Which of 12 crystals of space group P2/m has a mean nearest-neighbour distance of 2.5309 Å, within 0.0200 Å? The mean nearest-neighbour distance is calculated for one candidate at a time, with PBE in VASP. Known values of the mean atomic mass for the candidates are given in the following table.

```
candidate   mean atomic mass (u)
FeNi2Pt                    92.08
AlCo                       42.96
Sc7GaN8                    31.03
Pb2TeSe                   155.24
RuMo7                      96.59
Mg7CdO8                    25.66
AgMo5                      97.94
ZrSi2GeO8                  29.00
NiCu5                      62.74
Sc7InN8                    33.85
Ni2PtSi4Ge                 62.18
Sc7AlN8                    28.36
```

The choice was guided by earlier results for crystals of space group P2/m, in which the mean nearest-neighbour distance is mostly larger where the mean atomic mass is higher.

For the first candidate, Sc7GaN8, a value of 2.2308 Å is found. The last value lies below the target. Moving to a higher mean atomic mass, NiCu5 (62.74 u) is calculated, and 2.5327 Å is obtained. The target 2.5309 Å is thereby met, so this crystal was taken as the one looked for.